This search determines which of 11 films with (111) faces that contain indium reaches a work function of 4.100 eV within 0.030 eV. The work function is obtained with PBEsol in GPAW 26.7.0, for one candidate per run.

Values of mean nearest-neighbour distance for all candidates are available from earlier calculations and are given in the table.

```
candidate       crystal structure                     film  mean nearest-neighbour distance (Å)
In4Au3Sn2(111)                  –  11 Å, Sn at the surface                                2.832
Li2InCd(111)                    –   8 Å, In at the surface                                2.829
Ga4In2Au3(111)                  –  10 Å, In at the surface                                2.667
Al2In4Au3(111)                  –  11 Å, Al at the surface                                2.777
GaIn3Pt2(111)                   –  15 Å, Ga at the surface                                2.710
Y2In3Tl3(111)                   –  10 Å, Tl at the surface                                3.173
LuIn3(111)             Cu3Au type                   10.4 Å                                3.134
In4Au3Si2(111)                  –  11 Å, Si at the surface                                2.788
LaInPb2(111)                    –   8 Å, Pb at the surface                                3.283
LaInCd2(111)                    –   8 Å, Cd at the surface                                3.147
YIn3(111)                       –  10 Å, In at the surface                                3.162
```

Earlier results for films with (111) faces that contain indium show that those with a larger mean nearest-neighbour distance mostly have a smaller work function. This guides the choice of candidates.

Candidate 1: GaIn3Pt2(111). Calculated work function: 4.404 eV.

Above target. Selecting a larger mean nearest-neighbour distance: In4Au3Sn2(111), mean nearest-neighbour distance 2.832 Å, result 4.250 eV.

Since the value exceeds the target, the search moves to a larger mean nearest-neighbour distance. LuIn3(111), at 3.134 Å, gives 4.110 eV.

This crystal is the one sought, and the search ends.